Aim of these runs: find the strain along [0001] under uniaxial stress at which the maximum zone-centre phonon frequency without LO shift of Ti3GeO8 (P312) comes to 1073.79 cm⁻¹ within 2.00 cm⁻¹. Method: r2SCAN, program: the unnamed code. The settings available to me are -4.5, -3, -1.5 and 0 %, and no others.

The first setting I try is 0 %. Result: 1034.42 cm⁻¹. My first run was at one end of the range of settings, and its value came out too low. That leaves only settings on one side, so I ran -1.5 % next. It gives 1047.03 cm⁻¹. A straight line through the last two runs reaches the target at about -4.7 %. The nearest available setting is -4.5 %, which gives 1074.29 cm⁻¹. Done: -4.5 % gives 1074.29 cm⁻¹, close enough to 1073.79 cm⁻¹. Total: three runs.

I list the runs above again in the table, in the order in which they were made.

| strain (%) | max. phonon at Γ, no LO shift (cm⁻¹) |
|---|---|
| 0 | 1034.42 |
| -1.5 | 1047.03 |
| -4.5 | 1074.29 |